### Ge6Te2Se3S (C2/m): setting the density by pressure

For Ge6Te2Se3S (C2/m), the question is which pressure gives a density of 5.877 g/cm³, to within 0.020 g/cm³. It is answered with PET-OMat-S calculations in UPET. Only the following settings can be calculated: 0, 1.5, 3 and 4.5 GPa.

Starting at 0 GPa gives 5.523 g/cm³. 3 GPa is chosen next because the value is too low and pressure raises the density. It gives 5.873 g/cm³. The result is close enough to the target, and no further runs are needed.